Goal: find the strain along [0001] under uniaxial stress that brings the volume per atom of Ga2CS (R3m) to 15.90 Å³ within 0.03 Å³, using AM05 calculations in SIESTA. For this check, calculations are possible at -2, -1, 0, +1 and +2 % only, and I cannot add intermediate settings.

Starting point: +1 %, with a result of 16.28 Å³. Status: the value is too high. From physics, stretching a crystal usually gives it more volume. I therefore ran −1 % next, which returned 16.03 Å³. The straight line through the last two results meets the target at about −2.0 %. At −2 %, the closest setting, the result is 15.91 Å³. That is within tolerance, so I stopped there.